The question is which of 11 crystals that contain oxygen has an effective hole mass of 1.8 mₑ, within 0.1 mₑ. We calculate the effective hole mass with PBE+D3(BJ) in CP2K 2026.2, one candidate at a time. One thing to keep in mind: the structures were relaxed beforehand with a different method, PBEsol. Earlier calculations give us the band gap for each candidate. They are collected here:

```
candidate	band gap (eV)
SiSn3O8 (Pmm2)	1.16
MgZn2CdO4 (Cm)	0.89
ZnGaTlO4 (R3m)	0.43
Zn2Al3InO8 (R-3m)	2.81
Li2SeO4 (Cmcm)	3.54
MgZn4CdO6 (R3)	0.89
Li5AsO (F-43m)	0.42
CsCNO (Pnma)	4.57
MgCO3 (R-3c)	5.03
GaAuO3 (Cc)	1.28
TlCu7O4 (C2/m)	0.49
```

We can lean on what is known for crystals that contain oxygen. There, those with a larger band gap have mostly shown a larger effective hole mass, and this guides the choice. The first candidate is MgZn2CdO4, which gives 0.6 mₑ. Since that's too low, we look for a larger band gap. For Zn2Al3InO8 the band gap is 2.81 eV, and the result is 1.8 mₑ. Since the result is within the tolerance of the target value, this is the crystal we wanted.